For Co3Ni5B4 (Amm2) we are looking for the biaxial strain in the (001) plane that gives a volume per atom of 8.48 Å³, with a tolerance of 0.01 Å³. The calculations use PET-OMat-S in UPET. The list of possible settings is short: -3, -2, -1 and 0 %. Nothing outside that list can be run.

At 0 %, our first calculation comes out at 8.68 Å³.

Here the physics tells us where to go: stretching a crystal usually gives it more volume. Our value is too high, so we step to -2 % and get 8.48 Å³.

That is within the tolerance, and the search stops after two runs.